### Tuning Si4Ge4Sn3Pb (Cm) to a chosen uniaxial stress by varying the strain along [010] under uniaxial stress

The question here is at which strain along [010] under uniaxial stress the uniaxial stress of Si4Ge4Sn3Pb (Cm) reaches 0.712 GPa, within 0.070 GPa. We answer it with GFN1-xTB calculations in tblite. Runs can be done at -1, -0.5, +0.5 and +1 %, but not at any setting in between or beyond.

A first calculation at −1 % yields −0.709 GPa. The current result is too low. Given that more stretching needs more tensile stress, the setting −0.5 % is the sensible next step, and it yields −0.352 GPa.

Drawing a straight line through the last two points puts the target near +0.99 %, so we run at +1 %, the closest setting available, and get 0.670 GPa. This result is close enough, so no further runs are needed.

The following table gathers the runs above, listed in the sequence in which they were performed.

| strain (%) | uniaxial stress (GPa) |
|---|---|
| −1 | −0.709 |
| −0.5 | −0.352 |
| 1 | 0.670 |